Screening of films with (0001) faces for a chosen work function

To find which of 15 films with (0001) faces has a work function of 4.57 eV within 0.07 eV, I calculated the candidates one by one using Quantum ESPRESSO 7.5 at the PBEsol level.

Earlier calculations provide the following values of the mean nearest-neighbour distance for the candidates.

\begin{tabular}{lrrr}
\hline
candidate & crystal structure & film & mean nearest-neighbour distance (Å) \\
\hline
CrSn2(0001) & P6\_422 & 12.4 Å & 2.8284 \\
RbBa2Sn9(0001) & – & 8 Å, Ba at the surface & 3.1517 \\
Ni3Sn(0001) & P6\_3/mmc & 6.3 Å & 2.5245 \\
Zr3Ti2(0001) & – & 13 Å, Ti at the surface & 2.9411 \\
Sc(0001) & hcp & 10.2 Å & 3.1105 \\
Fe2Ni(0001) & CdI2 type & 12.1 Å & 2.3724 \\
Mg(0001) & hcp & 10.3 Å & 3.1788 \\
LiAu(0001) & – & 10 Å, Au at the surface & 2.5840 \\
Mn3Sn(0001) & P6\_3/mmc & 4.2 Å & 2.5416 \\
Zr6BCN2(0001) & – & 10 Å, B at the surface & 2.2264 \\
Sc2Zr3(0001) & – & 13 Å, Sc at the surface & 3.0912 \\
TiTa(0001) & – & 9 Å, Ta at the surface & 2.8589 \\
InAg2(0001) & – & 8 Å, Ag at the surface & 2.8333 \\
Li(0001) & hcp & 20.0 Å & 2.9968 \\
LiFe6Ge4(0001) & R-3m & 19.1 Å & 2.4292 \\
\hline
\end{tabular}

Earlier results show a tendency among films with (0001) faces: a larger mean nearest-neighbour distance mostly goes with a smaller work function. This served as a guide for the choice.

I began with Sc(0001), which gave 3.55 eV. With the result too low, a smaller mean nearest-neighbour distance was called for, and Mn3Sn(0001) (2.5416 Å) came next, giving 4.54 eV. With this result inside the tolerance, this crystal is the one sought, found after two runs.